The aim of this part is to find the pressure at which the minimum direct gap of AlAs (zinc blende) reaches 3.13 eV, to within 0.03 eV, using G0W0@PBE calculations in VASP. The crystal structures used here had already been relaxed with PBEsol before these calculations were carried out. Only the settings 0, 1.5, 3, 4.5 and 6 GPa were available for the runs.

A first run was made at 0 GPa and gave 2.95 eV.

A value below the target was obtained in the first run, which used a setting at one end of the range. The search is therefore continued on the one remaining side, with 1.5 GPa. The result is 3.13 eV.

That is within the tolerance, so this run concluded the search.